The band gap of 10 crystals that contain oxygen is calculated one candidate at a time, with HSE06 in VASP, until one reaches 4.478 eV within 0.300 eV. Geometries come from a prior relaxation with PBE. The following table gives the known mean atomic mass of each candidate.

| candidate | structure | mean atomic mass (u) |
|---|---|---|
| LuGaO3 | R32 | 58.5 |
| NaAlSi2O6 | C2/c | 20.2 |
| TaIr3O8 | Cmmm | 73.8 |
| ZrW3O8 | P-4m2 | 64.2 |
| NaFeO2 | C2/m | 27.7 |
| LaTiSbO6 | P312 | 44.9 |
| Si3GeO8 | C2/m | 23.7 |
| BaNa2MgN2O8 | P-3 | 26.0 |
| Sr2HfTiO6 | I4/m | 49.8 |
| SiPb3O | Pm-3m | 133.1 |

Earlier results for crystals that contain oxygen show that a higher mean atomic mass mostly goes with a smaller band gap. This guides the choice of candidates.

1. For ZrW3O8, the first candidate, the band gap is 0.000 eV.
2. The value lies below the target, so NaAlSi2O6 is chosen for its lower mean atomic mass, 20.2 u. It yields 7.084 eV.
3. Following a linear estimate, the target should lie at a mean atomic mass of about 36.4 u. No remaining crystal is closer to this than LaTiSbO6, at 44.9 u. Its result is 4.420 eV.

This meets the target within the tolerance, so the search ends here with this crystal.